At what biaxial strain in the (110) plane does the strain normal to the plane of La2CoO4 (I4/mmm) reach 1.08 %, to within 0.20 %? This is answered with a series of PBE calculations in VASP 6.6.1. The workflow supports runs at the following settings only: -2, -1, +1 and +2 %.

At +2 %, the initial run yields -1.99 %. At this point the result is too low. It is known that a crystal that is stretched in a plane usually gets thinner across it, so the search moves to +1 %, obtaining -1.03 %. A straight line through the last two runs reaches the target at about -1.2 %. The nearest available setting is -1 %, which gives 1.09 %. As this falls within the tolerance, the search is complete after three runs.